I want to know at what share of Mo replaced by W the band gap of MoTeSe (R3m) comes to 0.664 eV, within 0.008 eV, and I determine this from LDA calculations run in VASP. All structures used here had already been relaxed with r2SCAN+D3(BJ). My runs are limited to 0, 33.3, 66.7 and 100 %.

My first setting was 100 %, which gives 0.830 eV.

The first run was at the end of the setting range, and its value was too high. With only one direction left, I moved to 66.7 %, which gave 0.793 eV.

Closer, but still short of the target. Going further, to 33.3 %, gives 0.740 eV.

That step went the right way but not far enough, so I moved on to 0 %. It gives 0.669 eV.

The result is within tolerance of the target, so no further runs are needed. Total: four runs.